Search among crystals of space group R3 that contain oxygen for a chosen density

The question here is which of 12 crystals of space group R3 that contain oxygen has a density of 6.59 g/cm³, within 0.09 g/cm³. The density was calculated with r2SCAN+rVV10 in the unnamed plane-wave code, for one candidate at a time. The mean atomic mass of every candidate is known in advance and is listed below.

| candidate | mean atomic mass (u) |
|---|---|
| NaLiTaNbO6 | 40 |
| Li2BiSbO6 | 44 |
| ScFe2BiO6 | 46 |
| LaGaB2O6 | 33 |
| Cd2SiGeO6 | 42 |
| YScAl2O6 | 28 |
| Ni3SO6 | 30 |
| Li2BiAsO6 | 39 |
| TiZn2GeO6 | 35 |
| MgHf2ZnO6 | 54 |
| LaScFeBiO6 | 54 |
| Li2BiPO6 | 35 |

In earlier results for crystals of space group R3 that contain oxygen, the mean atomic mass and the density mostly rise together, so that a higher mean atomic mass goes with a higher density. We use this to pick candidates. The first candidate is MgHf2ZnO6, whose density comes out as 7.91 g/cm³. Too high a value calls for a lower mean atomic mass. The next candidate is Cd2SiGeO6, at 42 u, and it gives 6.52 g/cm³. That matches the target of 6.59 g/cm³, so this is the crystal sought, found after two runs.